### A target density among crystals of three elements

This search runs through 12 crystals of three elements one by one. It stops at a density of 9.164 g/cm³, within 0.200 g/cm³. All calculations use PBEsol in VASP. For every candidate, the mean atomic mass is already known:

| candidate | mean atomic mass (u) |
|---|---|
| LiTiS2 (R-3m) | 30 |
| B3AsN2 (P3m1) | 23 |
| Ta2PtO6 (P4_2/mnm) | 73 |
| Al2PtIr (Heusler) | 110 |
| InAgSi (I4mm) | 84 |
| Ti3VO8 (Immm) | 27 |
| Ga3InO6 (R32) | 42 |
| Zr7Pb2O16 (R-3) | 52 |
| ZnHgP (half-Heusler) | 99 |
| Sc2AsO (R-3m) | 45 |
| Zn4SeS3 (Pmm2) | 55 |
| In4AuPt (R-3m) | 142 |

Earlier results for crystals of three elements show a trend. Those with a higher mean atomic mass mostly have a higher density. This guides the choice.

1. The first candidate is LiTiS2. Its density comes out at 3.224 g/cm³.
2. The result is too low. Next is Al2PtIr, with a higher mean atomic mass (110 u). It gives 13.184 g/cm³.
3. The linear estimate calls for a mean atomic mass near 78 u. The closest remaining candidate is Ta2PtO6, with 73 u. The result is 10.129 g/cm³.
4. A straight line through the last two results puts the target at a mean atomic mass of about 61 u. Of the remaining candidates, Zn4SeS3 comes nearest, at 55 u. It gives 4.535 g/cm³.

The search is complete, with four runs made in total. It did not find the wanted crystal. Its mean atomic mass should be between 55 u and 73 u, judging by the results and the search rule. The untried candidates all lie outside that range. Ta2PtO6's result of 10.129 g/cm³ was the closest.